Progress report: biaxial strain in the (010) plane and the band gap of TiCl2F2 (Cmmm)

The aim of this search is the biaxial strain in the (010) plane that brings the band gap of TiCl2F2 (Cmmm) to 1.178 eV within 0.005 eV. All runs use rev-vdW-DF2 in VASP 6.6.1. For this question I am limited to the settings -1, -0.5, 0, +0.5 and +1 %, and I cannot place runs between them.

At 0 % I get 1.152 eV.

That is too low, but from one run I cannot yet say which way the setting should change. A second run at +0.5 % gives 1.175 eV.

With that, the target of 1.178 eV is met within the tolerance, after two runs in total.